Tuning the strain normal to the plane of Ni7PdSi8 (Pm) by biaxial strain in the (010) plane

The question was at which biaxial strain in the (010) plane the strain normal to the plane of Ni7PdSi8 (Pm) reaches −0.8 %, within 0.2 %. We answered it with PBE calculations in VASP 6.6.1. The possible settings were -1, -0.5, +0.5 and +1 %, and runs were restricted to these.

At −0.5 %, the first calculation gave 0.7 %. Because a crystal that is stretched in a plane usually gets thinner across it and the last result was too high, the next setting followed directly: +0.5 %. Its run gave −0.9 %. With that, the target was met and the search was closed. Between the runs, interpolation placed exactly −0.8 % at about +0.438 %.